## Going through bismuth-doped crystals to match a change in volume per atom

The goal is to find, among 11 bismuth-doped crystals, one with a change in volume per atom of 1.874 % to within 0.200 %. We compute the change in volume per atom candidate by candidate, using r2SCAN+rVV10 in the unnamed plane-wave code.

The table below lists the distance to the site's neighbours of each candidate, known from earlier calculations.

```json
[
  {"candidate": "Ga3Se2S", "crystal structure": "P3m1", "defect": "Bi-doped, cell of 36 atoms", "mean distance to neighbours (Å)": 2.6472},
  {"candidate": "In2O3", "crystal structure": "R-3c", "defect": "Bi-doped, cell of 40 atoms", "mean distance to neighbours (Å)": 2.3281},
  {"candidate": "NaSnP", "crystal structure": "P6_3mc", "defect": "Bi-doped, cell of 24 atoms", "mean distance to neighbours (Å)": 2.6708},
  {"candidate": "Hf2Te3Se", "crystal structure": "P3m1", "defect": "Bi-doped, cell of 24 atoms", "mean distance to neighbours (Å)": 3.1636},
  {"candidate": "SnSb4Se7", "crystal structure": "P-3m1", "defect": "Bi-doped, cell of 48 atoms", "mean distance to neighbours (Å)": 2.9503},
  {"candidate": "LiNbO3", "crystal structure": "R3c", "defect": "Bi-doped, cell of 40 atoms", "mean distance to neighbours (Å)": 2.3596},
  {"candidate": "Sb2TeSe2", "crystal structure": "R3m", "defect": "Bi-doped, cell of 35 atoms", "mean distance to neighbours (Å)": 2.9564},
  {"candidate": "Pb3SeS2", "crystal structure": "I4/mmm", "defect": "Bi-doped, cell of 30 atoms", "mean distance to neighbours (Å)": 3.1063},
  {"candidate": "Hf3WSe8", "crystal structure": "Pmm2", "defect": "Bi-doped, cell of 24 atoms", "mean distance to neighbours (Å)": 3.1656},
  {"candidate": "SiN2", "crystal structure": "Pa-3", "defect": "Bi-doped, cell of 48 atoms", "mean distance to neighbours (Å)": 2.1860},
  {"candidate": "PbO", "crystal structure": "P6_3mc", "defect": "Bi-doped, cell of 32 atoms", "mean distance to neighbours (Å)": 2.1986}
]
```

We can lean on earlier results here. For bismuth-doped crystals, a larger distance to the site's neighbours mostly comes with a smaller change in volume per atom.

The first candidate is Bi-doped SiN2, and it gives 4.798 %. That is too high, so a crystal with a larger distance to the site's neighbours comes next: Bi-doped Ga3Se2S, with a distance to the site's neighbours of 2.6472 Å. It gives 1.930 %. That matches 1.874 %, so the search ends here after two runs.